One of 15 crystals of four elements with an effective electron mass of 0.279 mₑ, within a tolerance of 0.030 mₑ, is sought. The candidates are calculated in turn with r2SCAN, using VASP.

Earlier calculations provide the minimum direct gap for every candidate. These values are collected in the following table.

\begin{tabular}{lrr}
\hline
candidate & structure & minimum direct gap (eV) \\
\hline
KMgScH6 & P-6m2 & 1.68 \\
ScAl2In2N5 & I-4m2 & 1.56 \\
Si2GeSnO8 & Imm2 & 3.48 \\
Ba3HfSnO7 & I4mm & 3.82 \\
Zn7HgTe7Se & Pm & 1.00 \\
Sc3Al3Ga2As8 & Cmm2 & 0.98 \\
Rb2NaAlF6 & Fm-3m & 8.20 \\
Al3Ga2Sb4As & Imm2 & 0.86 \\
ZnCdSi4O10 & Amm2 & 3.98 \\
Y2AlInN4 & P3m1 & 1.49 \\
Sc2GaInN4 & Pm & 2.02 \\
ScAl3Ga4N8 & Pm & 3.20 \\
Hf2SiSnO8 & Pmmm & 2.65 \\
Rb2LiVS4 & Fddd & 1.86 \\
TaSn2BiO6 & R-3 & 2.50 \\
\hline
\end{tabular}

In earlier results for crystals of four elements, the effective electron mass mostly rises with the minimum direct gap, a larger minimum direct gap going with a larger effective electron mass. This trend guides the selection.

1. The calculation is first performed for Rb2NaAlF6, yielding an effective electron mass of 0.494 mₑ.
2. A crystal with a smaller minimum direct gap is needed because the last value is too high. The choice falls on ZnCdSi4O10 (minimum direct gap 3.98 eV), which gives 0.441 mₑ.
3. Since the value exceeds the target, a candidate with a smaller minimum direct gap is chosen, namely ScAl3Ga4N8 (3.20 eV). The calculation yields 0.259 mₑ.

This crystal meets the target of 0.279 mₑ within the tolerance and is thus the one that was sought. The search required three runs.